Which of the 10 cadmium-doped crystals has a change in volume per atom of 1.4 %, within 0.1 %? We calculate the change in volume per atom of one candidate after another with PBE in the unnamed plane-wave code. Each candidate has already had its distance to the site's neighbours calculated, and these earlier results are summarised below.

```
candidate  crystal structure                      defect  mean distance to neighbours (Å)
AlGaAsN                 P3m1  Cd-doped, cell of 36 atoms                            2.436
Cr4AlCuS8              F-43m  Cd-doped, cell of 28 atoms                            2.620
ScAuSn          half-Heusler  Cd-doped, cell of 48 atoms                            2.889
AlTlAsP                  R3m  Cd-doped, cell of 32 atoms                            2.565
Ba2ZrHfO6             P4/mmm  Cd-doped, cell of 40 atoms                            2.933
Y3In2N5                 R-3m  Cd-doped, cell of 30 atoms                            2.478
In2Ni3S2                R-3m  Cd-doped, cell of 28 atoms                            2.812
Sc4AlInN6               C2/m  Cd-doped, cell of 24 atoms                            2.335
ScInSi2O7                 C2  Cd-doped, cell of 44 atoms                            2.354
AlGaPN                  Pmm2  Cd-doped, cell of 32 atoms                            2.398
```

Earlier results for cadmium-doped crystals show that those with a larger distance to the site's neighbours mostly have a smaller change in volume per atom, and we use this to guide the choice of the next candidate. The first candidate is Cd-doped AlTlAsP, whose change in volume per atom comes out at −1.1 %. The result is too low, so we pick Cd-doped Sc4AlInN6, which has a smaller distance to the site's neighbours of 2.335 Å. Its calculation gives 1.4 %. The search is thus finished after two runs, since this crystal is the one we set out to find.